For 10 crystals of space group R3m that contain sulfur, the question is which one reaches a shear modulus of 19.47 GPa within 0.50 GPa. One candidate after another is calculated with PET-OMat-S+D3(BJ), using UPET. Earlier calculations give the mean nearest-neighbour distance of each candidate, as listed below.

| candidate | mean nearest-neighbour distance (Å) |
|---|---|
| Mg5TeSe2S2 | 2.52 |
| Sc4CdAs4S | 2.57 |
| MoSeS | 2.44 |
| Zn3HgSeS3 | 2.38 |
| InBiS3 | 2.67 |
| TaCu3SeS3 | 2.33 |
| BiSb3S6 | 2.72 |
| Ga4TeSe2S | 2.47 |
| Al4TeSe2S | 2.47 |
| Bi2TeSeS | 2.94 |

For crystals of space group R3m that contain sulfur, earlier results indicate that the shear modulus is mostly lower where the mean nearest-neighbour distance is larger. This trend guides the choice. The first candidate is MoSeS, with a calculated shear modulus of 35.83 GPa. Because the last result is too high, BiSb3S6 is chosen next for its larger mean nearest-neighbour distance, 2.72 Å. It yields 19.67 GPa. This crystal is therefore the one sought, and the search ends.